## Finding the biaxial strain in its plane at which GeSe (single layer) reaches a target electron affinity

At which biaxial strain in its plane does the electron affinity of GeSe (single layer) reach 3.545 eV, within 0.010 eV? Calculations with PBEsol in VASP 6.6.1 answer this. Runs can only be done at -1.5, 0, +1.5 and +3 %. Nothing in between is available.

The first run, at 0 %, gives 3.424 eV. The value is below the target. To find the direction, a second run is made at -1.5 %, giving 3.401 eV. Moving in the opposite direction, to +3 %, gives 3.649 eV. From a linear estimate through the last two points, the target lies near +1.1 %. The closest available setting, +1.5 %, yields 3.542 eV. This meets the tolerance, which ends the search after four runs.